Among 13 crystals of four elements, we look for one whose formation energy lies within 0.10 eV/atom of -0.81 eV/atom. The calculations use Quantum ESPRESSO at the PBEsol level, one candidate at a time. The candidates and their mean nearest-neighbour distance, as found in earlier calculations, are as follows.

```
candidate           mean nearest-neighbour distance (Å)
V2W2BC3 (Cm)                                     1.9921
YScIn2N4 (P4mm)                                  2.2551
Mg4SiGeO8 (P3m1)                                 1.8090
YAl2GaO6 (R3)                                    1.9343
ZnAl2SiO6 (P4/mmm)                               1.9054
HfNb2V2N5 (R3m)                                  2.1302
ZrHfMo4N6 (C2/m)                                 2.1231
CaCoSi2O6 (C2/c)                                 1.7344
Cd4TeSe2S (P3m1)                                 2.6188
CaSc2GeO6 (Fm-3m)                                2.1808
Li7Mn4CoO12 (C2)                                 1.9419
MnFeCoNi (P4mm)                                  2.4062
ZrCo5PtGe6 (Cmm2)                                2.4289
```

The choice of candidate is guided by earlier results for crystals of four elements: in these, the mean nearest-neighbour distance and formation energy mostly rise together, so a larger mean nearest-neighbour distance points to a higher formation energy.

First, CaCoSi2O6 is calculated, giving -2.53 eV/atom. As the value falls short of the target, a crystal with a larger mean nearest-neighbour distance is chosen next. This is CaSc2GeO6, at 2.1808 Å, and the result is -2.17 eV/atom. The result lies below the target. We therefore move to a larger mean nearest-neighbour distance and try Cd4TeSe2S (2.6188 Å), which gives -0.50 eV/atom. The result lies above the target. We therefore move to a smaller mean nearest-neighbour distance and try ZrCo5PtGe6 (2.4289 Å), which gives -0.38 eV/atom. Against the rule of thumb, ZrCo5PtGe6 takes the value further from the target. Clearly the mean nearest-neighbour distance is not all that matters, and the search goes on. Since the value is too high, YScIn2N4 is tried next because of its smaller mean nearest-neighbour distance of 2.2551 Å. Its result is -0.89 eV/atom. The value is close enough to -0.81 eV/atom, so this is the crystal required.